The aim was to find the biaxial strain in the (0001) plane at which the mean nearest-neighbour distance of Li2TaNbO6 (R-3) reached 1.968 Å, within 0.001 Å. This was answered with PBEsol calculations in Quantum ESPRESSO. Only the settings -0.8, 0, +0.8 and +1.6 % were available for the runs.

The search began at 0 %, which gave 1.982 Å.

Because stretching a crystal usually moves its atoms apart and the value so far was too high, the setting −0.8 % was tried next. It gave 1.969 Å.

With this the target was reached within the tolerance. The search took two runs in total.